### Finding the thickness of a film with (100) faces at which WMoSi4 (C2/m) has the desired density of states near the Fermi level

The aim is to find the thickness of a film with (100) faces at which the density of states near the Fermi level of WMoSi4 (C2/m) comes to 0.49 states/eV per atom, within 0.04 states/eV per atom. Calculations with optB88-vdW in CP2K 2026.2 are used for this. The crystal structures had been relaxed beforehand with a different method, PBE. Only the settings 3.9, 7.9, 11.8 and 15.7 Å are available for runs.

The search begins at 3.9 Å, with a result of 1.14 states/eV per atom.

The first value, obtained at the extreme setting, exceeds the target. Only one side is left open, and the next run, with 7.9 Å, gives 0.51 states/eV per atom. This is within the tolerance, and the search ends here.